For Al3Cu3Ir2 (P-6m2), I want the pressure that puts the mean nearest-neighbour distance at 2.4350 Å, within 0.0020 Å. The runs use PBE in VASP. I could only run the calculations at 0, 2, 4, 6 and 8 GPa.

Starting at 0 GPa, I get 2.4717 Å. The value so far is too high. Since pressure usually brings the atoms closer together, I moved to 4 GPa, which gave 2.4519 Å. Drawing a straight line through the last two results, I expect the target at about 7.4 GPa. At 8 GPa, the nearest setting, I get 2.4341 Å. With this, the search is done. The result is within the tolerance, and it took three runs.